Screening lanthanum-doped crystals for a given change in volume per atom

A change in volume per atom of 1.611 %, within 0.200 %, is sought among 16 lanthanum-doped crystals. Candidates are calculated one after another with PET-OMAD-S in UPET. The table lists the candidates with their distance to the site's neighbours. The values come from earlier calculations.

| candidate | crystal structure | defect | mean distance to neighbours (Å) |
|---|---|---|---|
| K2Ag8Te3Se3 | Pmm2 | La-doped, cell of 32 atoms | 3.82 |
| CaCu2O3 | Pmmn | La-doped, cell of 48 atoms | 2.48 |
| ScTaO4 | Pnc2 | La-doped, cell of 24 atoms | 2.38 |
| ZrHf2TiO8 | I-42m | La-doped, cell of 48 atoms | 2.43 |
| SrAlAg2Sb | I4mm | La-doped, cell of 25 atoms | 3.52 |
| Zn3CdO4 | P-4m2 | La-doped, cell of 32 atoms | 2.31 |
| BaMoO3 | cubic perovskite | La-doped, cell of 40 atoms | 2.81 |
| Ba2CuHgO4 | P4/mmm | La-doped, cell of 32 atoms | 2.67 |
| SrCu2O3 | Pmmn | La-doped, cell of 48 atoms | 2.59 |
| YB2C2 | P4/mbm | La-doped, cell of 40 atoms | 2.75 |
| Ba3N | P6_3/mcm | La-doped, cell of 24 atoms | 2.32 |
| KAu4Sn2 | I4/mcm | La-doped, cell of 28 atoms | 3.29 |
| Lu8Te | P-62m | La-doped, cell of 27 atoms | 3.48 |
| BaPtSi3 | I4mm | La-doped, cell of 25 atoms | 3.30 |
| SrLi2 | cubic Laves | La-doped, cell of 48 atoms | 3.74 |
| Sr5Ca3 | I4/mmm | La-doped, cell of 32 atoms | 4.02 |

Among lanthanum-doped crystals, a larger distance to the site's neighbours mostly goes with a smaller change in volume per atom, according to earlier results. The search made use of this.

The first candidate is La-doped Zn3CdO4. Its change in volume per atom is 2.275 %. The result is above the target. So the next candidate has a larger distance to the site's neighbours: La-doped CaCu2O3, at 2.48 Å. It gives 1.638 %. The crystal meets the condition. The search took two runs.